Screening of crystals that contain barium for a chosen bulk modulus

This search looks through 15 crystals that contain barium for a bulk modulus of 81.12 GPa, within 5.00 GPa. I ran MACE-MPA-0 calculations in MACE for one candidate after another. The table below gives the volume per atom of each candidate, taken from earlier calculations.

```
candidate,volume per atom (Å³)
Ba3TaRhO7 (I4mm),15.577
BaCaZn2Ge2 (P-6m2),25.189
BaPdO2 (P4/mmm),16.738
BaSrAl8 (C2/m),22.928
Ba2MnNiO6 (P4/mmm),13.084
Ba2LaTaO6 (C2/m),16.611
BaSrHf6O12 (R3m),13.485
Ba2ZrRuO6 (Fm-3m),14.296
Ba2SrSn3O9 (Cmmm),14.387
BaSrIrO4 (I4mm),15.111
BaLi9Co2 (P6/mmm),19.356
Ba2SrCaTi4O12 (I4/mmm),12.552
BaCaTi2O6 (Fm-3m),12.464
BaCaNb2O6 (Fm-3m),13.729
Ba2CrSi2O8 (P4bm),15.045
```

I guide the choice by a trend seen in earlier results for crystals that contain barium: those with a larger volume per atom mostly have a lower bulk modulus.

I started with BaCaTi2O6 and obtained 178.82 GPa. Since the value exceeds the target, I took BaLi9Co2, whose volume per atom is larger at 19.356 Å³. The result was 17.88 GPa. Linear estimate: volume per atom of about 16.648 Å³. Nearest remaining candidate: Ba2LaTaO6, 16.611 Å³. Result: 123.77 GPa. By a linear estimate from the last two results, the target corresponds to a volume per atom near 17.717 Å³. The closest candidate left is BaPdO2, at 16.738 Å³. It gave 84.28 GPa. That matches the target of 81.12 GPa within the tolerance, so this is the crystal I was after.